Which of 15 crystals of three elements had a refractive index of 2.45, to within 0.03, was determined by calculating one candidate at a time with PBEsol in VASP. The following table gives the band gap of the candidates, as found in earlier calculations.

```
candidate     structure  band gap (eV)
LuH3O3             P6_3          3.781
HfTiO4         I4_1/amd          3.574
LuInO3              R-3          2.613
K2TeO3              P-3          3.453
LiInSe2          Pna2_1          1.653
Mg4Te3Se          P-4m2          2.104
K2HBr            P4/mmm          3.109
LuYF6             Fm-3m          6.421
Ti3GeO8              C2          3.509
CeHf3O8           Pm-3m          2.136
HfSi5N8           F-43m          3.159
LiAgCl2             R3m          2.222
ScAl3N4           P-43m          3.163
MgHF       half-Heusler          4.122
Li4Br3Cl          Pm-3m          5.269
```

In earlier results for crystals of three elements, those with a larger band gap had mostly shown a lower refractive index. The candidates were selected on this basis.

First, HfTiO4 was calculated, giving 2.24. A result that low called for a smaller band gap. The next candidate, LuInO3, with a band gap of 2.613 eV, gave 2.13. The result for LuInO3 moved away from the target, against the rule of thumb, so the band gap was not all that counted. The search went on. Since the value was below the target, the search moved to a smaller band gap with LiInSe2, at 1.653 eV, which gave 2.44. This was the crystal that had been looked for, and the search ended.